This entry identifies which of 9 films with (100) faces that contain oxygen has an ionisation energy of 6.872 eV, within 0.100 eV. It calculates the ionisation energy for one candidate at a time with PBE in VASP.

Earlier calculations provide the band gap of every candidate. The table shows these values.

\begin{tabular}{lrrr}
\hline
candidate & crystal structure & film & band gap (eV) \\
\hline
TaSi2BiO8(100) & I-4m2 & 6.9 Å & 2.7 \\
Si3GeO8(100) & Cmmm & 9.1 Å & 2.9 \\
TaNbO5(100) & Pmn2\_1 & 9.6 Å & 2.1 \\
ZrHfO4(100) & Cmmm & 6.9 Å & 3.9 \\
KLaTi2O6(100) & I-42m & 8.3 Å & 2.2 \\
Mg2Zn3O5(100) & C2/m & 3.4 Å & 0.7 \\
Sr2NiMoO6(100) & I4/m & 11.1 Å & 0.2 \\
SnO2(100) & Pbcn & 4.8 Å & 1.3 \\
PbSbClO2(100) & Cmcm & 8.5 Å & 1.3 \\
\hline
\end{tabular}

Among films with (100) faces that contain oxygen, a larger band gap mostly goes with a higher ionisation energy, according to earlier results. The search uses this to choose candidates.

The search starts with Mg2Zn3O5(100), whose ionisation energy comes out at 4.926 eV.

Too low. A candidate with a larger band gap follows, namely Si3GeO8(100) at 2.9 eV, and yields 7.735 eV.

By a linear estimate, the target corresponds to a band gap of about 2.2 eV. Of the candidates left, KLaTi2O6(100) with 2.2 eV comes closest and returns 5.930 eV.

A straight line through the last two results puts the target at a band gap of about 2.6 eV. Among the remaining candidates, TaSi2BiO8(100) comes nearest (2.7 eV) and gives 6.667 eV.

The search ends without a match. The results so far and the rule that guides the search place the wanted crystal at a band gap between 2.7 eV and 2.9 eV, but no untried candidate falls in that range. The closest result belongs to TaSi2BiO8(100), at 6.667 eV.